We search 11 films with (11-20) faces for an ionisation energy of 6.282 eV within 0.050 eV, running PW91 in SIESTA 5.4.2 for one candidate after another. Previous calculations provide the band gap of every candidate, as listed below.

```
candidate,crystal structure,film,band gap (eV)
CuCl(11-20),wurtzite,7.7 Å,1.648
GaInN2(11-20),–,"8 Å, In at the surface",0.778
Al2PN(11-20),R3m,3.4 Å,2.739
ZnCdTe2(11-20),R3m,9.0 Å,1.622
Cd2SeS(11-20),R-3m,8.0 Å,0.285
SiGe2Pb3(11-20),P3m1,4.5 Å,0.383
MgZnO2(11-20),P3m1,8.2 Å,2.170
Si(11-20),P6_3/mmc,"11.4 Å, H-capped",1.236
MgSe(11-20),wurtzite,10.5 Å,2.844
Mg2TeS(11-20),–,"9 Å, S at the surface",2.755
Mg2TeSe(11-20),–,"9 Å, Se at the surface",2.711
```

Earlier results for films with (11-20) faces show that those with a larger band gap mostly have a higher ionisation energy. This guides the choice of the next candidate.

First, Mg2TeS(11-20) is calculated, giving an ionisation energy of 5.976 eV. Since the value is too low, we choose MgSe(11-20), whose band gap is larger at 2.844 eV. The result is 6.310 eV. The search therefore ends here, with this crystal as the one sought.